### Finding the pressure that gives TaNbN2 (P-6m2) the wanted volume per atom

I am looking for the pressure at which the volume per atom of TaNbN2 (P-6m2) comes to 10.470 Å³ (within 0.020 Å³), using PET-MAD-S 1.6 in UPET. My runs are restricted to 0, 3, 6 and 12 GPa.

I started at 12 GPa, which gives 10.214 Å³. The value so far was too low. Since pressure lowers the volume per atom, I moved to 3 GPa, on the side this points to, and obtained 10.517 Å³. With the target bracketed by 3 GPa and 12 GPa, I chose 6 GPa between them. The result is 10.410 Å³. I end this search without a setting that fits. The results for the neighbouring settings 3 GPa and 6 GPa lie on either side of 10.470 Å³, yet both fall outside the tolerance. I report 3 GPa as the closest, with 10.517 Å³, and note that a straight line between the two results would reach the target at about 4.3 GPa.